The aim is to find the number of layers at which the band gap of MoTe2 (P6_3/mmc) reaches 1.043 eV, within 0.010 eV. Calculations with PBEsol in FLEUR are used to answer this. For the relaxation of the structures, which was done first, r2SCAN+rVV10 was used. Because the runs were restricted to 1, 2, 3 and 4 layers, intermediate settings are not considered here.

At 4 layers, the initial calculation yields 0.840 eV. Because the opening run at the extreme end of the range already produced a value below the target, the search could move in one direction only. At 3 layers the result was 0.887 eV. Since the last step did not go far enough, the setting is moved further in the same direction, to 2 layers, where the result is 1.039 eV. This lies within the tolerance, and the search ends.

The following table collects every run described in this article, arranged in the sequence in which it was performed.

```json
[
  {"layers": 4, "band gap (eV)": 0.840},
  {"layers": 3, "band gap (eV)": 0.887},
  {"layers": 2, "band gap (eV)": 1.039}
]
```